**Finding the biaxial strain in the (0001) plane that gives Si3N4 (P31c) the minimum direct gap we want**

You wanted to know at which biaxial strain in the (0001) plane Si3N4 (P31c) has a minimum direct gap of 8.12 eV, to within 0.03 eV. I ran GLLB-SC in GPAW at several settings to find out. These calculations start from structures that had already been relaxed with PBEsol. Keep in mind that the calculations can only be done at -2.25, -1.5, -0.75 and 0 %.

The run at 0 % came first, with 7.53 eV. After the first result came back too low at an end of the range, the search could only go one way. -1.5 % was next in line and returned 7.94 eV. From a linear estimate through the last two runs, the target should be at about -2.16 %. At -2.25 %, the nearest available setting, the result was 8.11 eV. That was close enough, so the search ended after three runs.